Our task is to find the biaxial strain in the (0001) plane at which ZnSiN2 (R3m) has a volume per atom of 10.57 Å³, within 0.02 Å³. We shall do this by running PET-MAD-S 1.6+D3(BJ) calculations in UPET 0.3.1. You cannot pick any setting you like, though. A run can be carried out at -0.8, 0, +0.8 and +1.6 % only.

Starting at 0 %, we obtain 10.32 Å³. At the moment the value is too low. It helps to recall that stretching a crystal usually gives it more volume. Following this, we choose +1.6 %, and the result is 10.57 Å³. This is near enough to 10.57 Å³, so we stop after two runs.